Our task is to find the biaxial strain in the (100) plane at which PtRhMo2 (Pmm2) has a density of states near the Fermi level of 0.84 states/eV per atom, within 0.01 states/eV per atom. Calculations with RPBE, run in SIESTA, will answer it. The crystal structures used here had been relaxed beforehand with PBEsol. We can carry out runs at -1.6, -0.8, 0, +0.8 and +1.6 % and at no other settings.

The first run, at 0 %, gives 0.86 states/eV per atom. We are above the target, and one run cannot show the way. A second run, at +1.6 %, gives 0.92 states/eV per atom. A straight line through the last two runs reaches the target at about −0.53 %. The nearest setting available is −0.8 %, which gives 0.84 states/eV per atom. This meets the tolerance, and no further runs are needed.